At which thickness of a film with (110) faces does the ionisation energy of BaTe (rock salt) reach 3.971 eV, within 0.003 eV? PBEsol calculations in VASP 6.6.1 answer this. The accessible settings are limited to 4.9, 9.8, 14.7 and 19.7 Å.

At 19.7 Å, the first run yields 3.964 eV.

Since the first run sat at the edge of the available settings and fell short of the target, the search can move in one direction only. 14.7 Å comes next and yields 3.972 eV. This is within the tolerance, so the search ends.